**Finding the biaxial strain in the (010) plane that gives AgHgPd2 (C2/m) a target density**

The density of AgHgPd2 (C2/m) depends on the biaxial strain in the (010) plane, and MACE-MPA-0 runs in MACE are used to find where it reaches 12.646 g/cm³, within 0.020 g/cm³. Only the settings -2, -1, 0, +1 and +2 % are supported for runs.

A first calculation at 0 % gives 12.483 g/cm³.

-1 % is chosen next because the value is too low and stretching a crystal usually lowers its density. The calculation returns 12.570 g/cm³.

The last two runs define a straight line that meets the target at about -1.9 %. The nearest possible setting, -2 %, yields 12.635 g/cm³.

The result matches the target 12.646 g/cm³ within the tolerance, so no further runs are needed.

The complete sequence of runs, as performed, is given in the table that follows.

```
strain (%)	density (g/cm³)
0	12.483
-1	12.570
-2	12.635
```